**Biaxial strain in the (001) plane as a handle on the band gap of CrMoO6 (P2_1/m)**

We look for the biaxial strain in the (001) plane that gives CrMoO6 (P2_1/m) a band gap of 1.329 eV, within 0.005 eV, using AM05 calculations in SIESTA. The crystal structures were relaxed beforehand with rev-vdW-DF2, a different method from the one used for these values. Keep in mind that calculations are possible at -2.25, -1.5, -0.75 and 0 % only.

Starting at 0 %, the result is 1.358 eV.
Since the starting setting was an extreme one and its result came out too high, the search can only move in one direction. Trying -1.5 % gives 1.295 eV.
Taking a straight line through the last two points, the target falls at about -0.69 %. Running at the nearest setting, -0.75 %, gives 1.329 eV.
So the answer is -0.75 %, where the value is 1.329 eV. It took three runs to reach 1.329 eV.